# Finding a crystal with a wanted transverse speed of sound among crystals that contain antimony

There are 12 crystals that contain antimony to choose from, and the one wanted has a transverse speed of sound of 1.76 km/s, to within 0.05 km/s. Its transverse speed of sound is found by calculations with PET-OMat-S in UPET, done for one candidate after another. From previous calculations, the mean nearest-neighbour distance is known for all of the candidates. These values are collected in the table.

| candidate | mean nearest-neighbour distance (Å) |
|---|---|
| Y2Pt2BiSb (R3m) | 2.86 |
| AlGa3SbAs3 (Pm) | 2.51 |
| Sr2VSbO6 (Pm) | 2.02 |
| In4SbAsP2 (P-42m) | 2.65 |
| NaSbTe2 (R-3m) | 3.15 |
| ErSbO4 (I-4m2) | 2.03 |
| Rb3SbSe4 (I-42m) | 2.86 |
| Al2Ga2SbAs3 (Cmm2) | 2.52 |
| SnSb2Te2Se2 (R-3m) | 2.97 |
| ZnSbS (Pnma) | 2.49 |
| Cu2SnSb (P-6m2) | 2.63 |
| Al5SbAs3P (R3m) | 2.47 |

Among crystals that contain antimony, the transverse speed of sound has mostly been found to decrease as the mean nearest-neighbour distance becomes larger in earlier results, so this helped decide which candidate to try next.

The first candidate is Sr2VSbO6, and its transverse speed of sound comes out as 2.66 km/s. The result lies above the target, so Al5SbAs3P is tried next, as its mean nearest-neighbour distance is larger (2.47 Å). It gives 3.25 km/s. Against the rule of thumb, Al5SbAs3P gives a value further from the target. So the mean nearest-neighbour distance is only a rough guide, and more candidates are tried. Since the result is above the target, a crystal with a larger mean nearest-neighbour distance is chosen next. This is NaSbTe2, whose mean nearest-neighbour distance is 3.15 Å, and it gives 1.73 km/s. This result is close enough to the target of 1.76 km/s, so the search ends with this crystal after three runs.